Matching a wanted elastic constant C11 within a set of crystals of the WC type

We search among 10 crystals of the WC type for one with an elastic constant C11 of 473 GPa. A difference of 10 GPa is allowed. Each candidate is calculated in turn with PET-OMat-S in UPET 0.3.1. We already have the mean nearest-neighbour distance for all candidates from earlier calculations. They are listed below.

```
candidate  mean nearest-neighbour distance (Å)
NbP                                     2.5549
TaN                                     2.2377
ErSc                                    3.3431
NiAg                                    2.7204
TaP                                     2.5426
CuRh                                    2.6523
MoP                                     2.4590
TaC                                     2.2752
TaAs                                    2.6326
WGe                                     2.6108
```

Earlier results for crystals of the WC type show a pattern. Those with a larger mean nearest-neighbour distance mostly have a lower elastic constant C11. We use this to choose the next candidate.

First we calculate TaN. Its elastic constant C11 is 644 GPa. The result is too high. A crystal with a larger mean nearest-neighbour distance should help. We choose NbP, at 2.5549 Å, and get 266 GPa. Linear estimate puts the mean nearest-neighbour distance at about 2.3812 Å, so MoP (2.4590 Å) is next. It gives 325 GPa. The value is below the target. Next comes TaC, whose mean nearest-neighbour distance is smaller at 2.2752 Å. The result is 469 GPa. With this crystal the search is complete.